### Finding a crystal with a given electron affinity among films with (010) faces

We have 10 films with (010) faces. We want one with an electron affinity of 3.992 eV, give or take 0.100 eV. Each candidate is calculated separately with WC in SIESTA. One point on the geometry. The structures come from an earlier relaxation with PBEsol.

First, the known values. Earlier calculations give each candidate's band gap, as listed here.

\begin{tabular}{lrrr}
\hline
candidate & crystal structure & film & band gap (eV) \\
\hline
CdSbS2Br(010) & C2/m & 7.8 Å & 1.8 \\
Sc3Al2N5(010) & Immm & 4.4 Å & 1.1 \\
GaAgAsBr(010) & Cc & 12.5 Å & 0.8 \\
LaLuY2O6(010) & – & 8 Å, Lu at the surface & 2.9 \\
SiC(010) & Cm & 5.9 Å & 0.2 \\
Li4SiGeO6(010) & Cm & 4.7 Å & 4.1 \\
ZnSb(010) & Pbca & 11.5 Å & 0.4 \\
ZnCdHgTe3(010) & Imm2 & 6.7 Å & 1.5 \\
La2ScInO6(010) & P2\_1/c & 8.8 Å & 2.9 \\
Al3Ga2InAs6(010) & Cm & 6.1 Å & 0.3 \\
\hline
\end{tabular}

Earlier results give us a hint for films with (010) faces. Those with a larger band gap mostly have a smaller electron affinity. We let this guide the choice.

We start with Al3Ga2InAs6(010). The result is 4.909 eV. The value is above the target. Next comes a crystal with a larger band gap: ZnCdHgTe3(010), at 1.5 eV. Its result is 3.594 eV. Fit a line through the two latest results. It suggests a band gap of roughly 1.1 eV. Among the rest, Sc3Al2N5(010) is closest with 1.1 eV. That gives 2.562 eV. The rule of thumb fails for Sc3Al2N5(010). Its result is further from the target. The band gap is only part of the picture. We fell short. So we pick ZnSb(010), which has a smaller band gap of 0.4 eV. The result is 3.999 eV. That result falls inside the tolerance. The search ends here with this crystal, after four runs.